**Locating a wanted change in volume per atom among point defects in crystals that contain boron**

One candidate at a time, calculations with r2SCAN+D3(BJ) in the unnamed code determine the change in volume per atom until one of 11 point defects in crystals that contain boron gives -3.692 % within 0.200 %. Earlier calculations give the distance to the site's neighbours of each candidate, as the following table lists.

\begin{tabular}{lrrr}
\hline
candidate & crystal structure & defect & mean distance to neighbours (Å) \\
\hline
CuBS2 & I-42d & Zn-doped, cell of 40 atoms & 2.297 \\
Al3B2AsP4 & R3m & Si-doped, cell of 40 atoms & 2.231 \\
AlB2PN2 & Cm & 12.5\% O & 1.421 \\
SiB3 & Imma & Bi-doped, cell of 64 atoms & 2.200 \\
AlMoB & Cmcm & 10\% W & 2.342 \\
GaB5As6 & Cm & Si-doped, cell of 36 atoms & 2.037 \\
ThB2C & R-3m & N-doped, cell of 24 atoms & 1.461 \\
Ru2B3 & P6\_3/mmc & Al-doped, cell of 40 atoms & 2.315 \\
TiNbB2 & Amm2 & Ta-doped, cell of 28 atoms & 2.411 \\
AgBC4N4 & P-43m & P-doped, cell of 40 atoms & 1.537 \\
Ta3B4 & Immm & F-doped, cell of 35 atoms & 2.152 \\
\hline
\end{tabular}

For point defects in crystals that contain boron, earlier results link a larger distance to the site's neighbours to a larger change in volume per atom in most cases. The choice of the next candidate follows this trend.

The first result, for Bi-doped SiB3, is 2.235 %.

The result exceeds the target. The search moves to a smaller distance to the site's neighbours and takes AlB2PN2 with 12.5% O (1.421 Å), which gives -3.807 %.

This crystal meets the target of -3.692 %, so no further candidate follows.